## Pressure as a control on the volume per atom of Al4Te2SeS (P3m1)

This search looks for the pressure that brings the volume per atom of Al4Te2SeS (P3m1) to 26.133 Å³ within 0.080 Å³. All runs use PBE+D3(BJ) in ABINIT 10.8.3. Only the settings 0, 0.5, 1 and 2 GPa were available for the runs.

Starting at 2 GPa, the calculation gives 25.061 Å³.

With the value too low, the choice of the next setting follows from the fact that pressure lowers the volume per atom. It is 1 GPa, with a result of 25.710 Å³.

Linear estimation from the last two runs gives about 0.35 GPa. At 0.5 GPa, the closest setting available, the result is 26.100 Å³.

That result lies close enough to 26.133 Å³, so no further run is needed.

Below, the runs are collected in the order in which they were performed.

| pressure (GPa) | volume per atom (Å³) |
|---|---|
| 2 | 25.061 |
| 1 | 25.710 |
| 0.5 | 26.100 |